# Finding the biaxial strain in the (001) plane that gives Sr2ZrSnO6 (I4/m) the wanted minimum direct gap

At which biaxial strain in the (001) plane does the minimum direct gap of Sr2ZrSnO6 (I4/m) come to 3.966 eV, within 0.010 eV? We answer this with vdW-DF-cx calculations in SIESTA 5.4.2. The geometries come from an earlier relaxation with r2SCAN. The settings we can compute are limited to 0, +0.75, +1.5 and +2.25 %.

To begin with, we calculate at +0.75 % and get 3.898 eV. The result is too low, and with just one run the direction is unclear. We therefore try +2.25 %, which gives 3.757 eV. A straight line through the last two runs reaches the target at about +0.03 %. The nearest available setting is 0 %, which gives 3.969 eV. This is close enough to the target of 3.966 eV, and the search ends after three runs.